## Which of the crystals that contain nitrogen comes closest to a target density?

We look for a crystal with a density of 8.38 g/cm³, give or take 0.30 g/cm³, among 11 crystals that contain nitrogen. The calculations use PBEsol in VASP and are done for one candidate at a time. We already know the mean atomic mass of all candidates:

```
candidate        mean atomic mass (u)
ZrHfTiN3 (P3m1)                 59.93
Ga2AsN (C2/m)                   57.09
HfSi4GeN8 (Pm)                  33.97
Ti2WN3 (Immm)                   53.60
Al3Ga2B3N8 (Pm)                 22.80
MgTiN2 (R-3m)                   25.05
CsSeCN (Pnma)                   59.47
Co3PbN (Pm-3m)                  79.60
TiPbN2 (P4/nmm)                 70.77
Ga3AlN4 (Pmm2)                  36.52
Ta4CN (P31m)                   124.97
```

For crystals that contain nitrogen, earlier results suggest that the density tends to be higher when the mean atomic mass is higher. We let this guide the search.

We start with MgTiN2. The calculation gives 4.30 g/cm³.

We are below the target, so we move to CsSeCN, with a higher mean atomic mass of 59.47 u. Its result is 3.64 g/cm³.

Contrary to the rule of thumb, CsSeCN takes us further from the target. Other factors besides the mean atomic mass must play a role, and we carry on. Since the value is too low, we look for a higher mean atomic mass. Co3PbN, at 79.60 u, gives 11.50 g/cm³.

From a straight line through the last two results we estimate a mean atomic mass of 71.61 u. The nearest candidate left is TiPbN2, with 70.77 u, giving 8.34 g/cm³.

This is the crystal we were looking for, so the search ends after four runs.